Consider 11 crystals of space group C2. Using PET-OMat-S in UPET, we calculate the minimum optical phonon frequency candidate by candidate until one reaches 76.8 cm⁻¹ within 4.0 cm⁻¹. From earlier calculations we have the bulk modulus for each candidate. These values are shown below.

| candidate | bulk modulus (GPa) |
|---|---|
| Al3GaOs2 | 182.3 |
| VCrP8 | 110.7 |
| Cu2NCl | 80.9 |
| TaCrP8 | 114.9 |
| Co4SiGe7 | 129.9 |
| V2AuRuO7 | 91.3 |
| Al2Cu2Te3S | 56.1 |
| ZnHg2Te3 | 15.6 |
| Ga4FeAgSe8 | 33.5 |
| Ge7SnPb6 | 36.5 |
| NbCrP8 | 112.6 |

For crystals of space group C2, earlier results indicate that bulk modulus and minimum optical phonon frequency mostly rise together: those with a higher bulk modulus tend to have a higher minimum optical phonon frequency. We let this steer the search.

First we calculate Co4SiGe7 and obtain a minimum optical phonon frequency of 110.2 cm⁻¹.

This is too high, so we turn to a crystal with a lower bulk modulus: V2AuRuO7, whose bulk modulus is 91.3 GPa. It gives 76.8 cm⁻¹.

This crystal is therefore the one we were looking for.